## A search of crystals that contain tin for a chosen band gap

Which of 10 crystals that contain tin comes to a band gap of 2.5 eV, give or take 0.1 eV? To find out, PBEsol calculations in Quantum ESPRESSO are run for one candidate at a time. Before these calculations, each structure was relaxed with PBE.

The mean atomic mass of every candidate is already known and is listed below.

\begin{tabular}{lrr}
\hline
candidate & structure & mean atomic mass (u) \\
\hline
SnSiO4 & R-3m & 35.13 \\
La3Sn & Cu3Au type & 133.86 \\
Li4Mg2SnPb & R-3m & 50.28 \\
Si2GeSn3C6 & Cm & 46.42 \\
ZrSi2SnO8 & P1 & 32.84 \\
Ge3Sn2C3 & P3m1 & 61.42 \\
Si5Ge6Sn & P3m1 & 57.91 \\
Cu2AuPdSn2 & Cmmm & 111.32 \\
CaSc2SnO6 & R3 & 34.47 \\
MgSnB2O6 & R-3 & 26.06 \\
\hline
\end{tabular}

Earlier results for crystals that contain tin show that those with a higher mean atomic mass mostly have a smaller band gap, and this guides the choice of candidates. The calculation for MgSnB2O6, the first candidate, yields a band gap of 3.5 eV. Since the result lies above the target, the next candidate should have a higher mean atomic mass. The crystal Si2GeSn3C6, with 46.42 u, gives 1.0 eV. Following a straight line through the last two results, the target should lie at a mean atomic mass of about 34.20 u. The nearest candidate still available is CaSc2SnO6, with 34.47 u, and it gives 3.4 eV. A straight line through the last two results puts the target at a mean atomic mass of about 38.95 u. Of the candidates left, SnSiO4 comes nearest, at 35.13 u, and gives 2.6 eV. The value is close enough to the target of 2.5 eV, so the search ends with this crystal.